# Selecting crystals of four elements by their volume per atom

We sought the crystal among 15 crystals of four elements whose volume per atom is 17.9 Å³, within 0.5 Å³. The volume per atom was calculated for one candidate at a time with LDA in VASP 6.6.1.

For all candidates, the mean atomic mass is known in advance, as listed below.

```
candidate    structure  mean atomic mass (u)
Y2ScAlN4          R-3m                 38.22
GaB2PN2          I-4m2                 25.06
ZnHgTeS            R3m                106.41
FeCoNiPt          P2/m                 92.14
AlIn3As3N         P3m1                 76.28
KScTi2O6          Pmm2                 27.58
TaWMo3N5          P3m1                 72.27
SrAlSiH           P3m1                 35.92
Ba2SrTi3O9        P4mm                 43.32
HfZnCu2Se4         I-4                 85.86
V2ZnCdO7            C2                 35.61
Sr2TiSnO6         Amm2                 43.78
YAl4GaN6          P3m1                 29.22
SrGaSO2         P4/mmm                 44.28
Al3In3Sb2N4       P3m1                 60.41
```

Among crystals of four elements, a higher mean atomic mass mostly goes with a larger volume per atom, according to earlier results. We use this to guide the search.

For the first candidate, SrGaSO2, the volume per atom came out as 14.6 Å³. The last result fell short of the target. We therefore moved to a higher mean atomic mass and calculated Al3In3Sb2N4 (60.41 u), obtaining 17.4 Å³. It is therefore the crystal that was looked for. The search required two runs.